Density across crystals that contain silicon: locating a match

Which of 12 crystals that contain silicon has a density of 4.36 g/cm³, within 0.20 g/cm³? Candidates are calculated one by one with PBE in VASP. The mean atomic mass is already known for every candidate:

```
candidate,mean atomic mass (u)
Cr2MoSi (Ama2),57
Y2SiGeO7 (Pm),36
Si7Pb (Pm),50
SiGe4Sn3 (P3m1),84
Zr3Ti2Si3 (P6_3/mcm),57
TaNi2Si (P4mm),82
CoNi2IrSi8 (P2/m),49
HfTa2NbSi4 (Pmm2),93
Au6Si2B (P-62m),139
SiGeSn2O8 (Immm),39
ZrHfSiGe (Pmm2),93
SiGePbC (R3m),80
```

For crystals that contain silicon, a higher mean atomic mass has mostly come with a higher density in earlier results, and the choice uses this. The first candidate is SiGeSn2O8. Its density comes out as 6.04 g/cm³. Above target, so Y2SiGeO7 is chosen for its lower mean atomic mass of 36 u. It yields 4.32 g/cm³. This is the crystal that was looked for.